# Sc3InN4 (P4/mmm): determination of the thickness of a film with (110) faces required for a specified ionisation energy

The aim is to establish, by PBEsol calculations in Quantum ESPRESSO, the thickness of a film with (110) faces at which the ionisation energy of Sc3InN4 (P4/mmm) equals 3.980 eV to within 0.002 eV. Runs are limited to 4.5, 6.8, 9 and 11.3 Å, and no intermediate settings are available.

The initial run was made at 9 Å and gave 3.974 eV. This is too low, and a single run does not show which way to go, so a second run was made at 11.3 Å. It gives 3.979 eV. That is close enough to the target, and the search stops at this point.